Which of the crystals that contain tellurium has the desired band gap?

To find a band gap of 2.83 eV, within 0.10 eV, among 10 crystals that contain tellurium, I ran HSE06 calculations in the unnamed code for one candidate after another.

Each candidate's mean atomic mass, which was available beforehand, is given below.

```
candidate             mean atomic mass (u)
Cd2TeSe (P-4m2)                        108
K2Te (antifluorite)                     69
ZnTe (zinc blende)                      96
MgTe (wurtzite)                         76
GeTe (R3m)                             100
SrTe (P6_3/mmc)                        108
BiTeBr (P3m1)                          139
Sn2TeS (P4/mmm)                         99
Na2Te (antifluorite)                    58
Li2Te (antifluorite)                    47
```

The choice of the next candidate is guided by earlier results for crystals that contain tellurium, in which a higher mean atomic mass mostly coincided with a smaller band gap.

The first candidate is Li2Te, with a calculated band gap of 3.20 eV. Since the result is above the target, I chose a crystal with a higher mean atomic mass, namely Na2Te (58 u), which gave 2.87 eV. This is the crystal in question, and the search ends after two runs.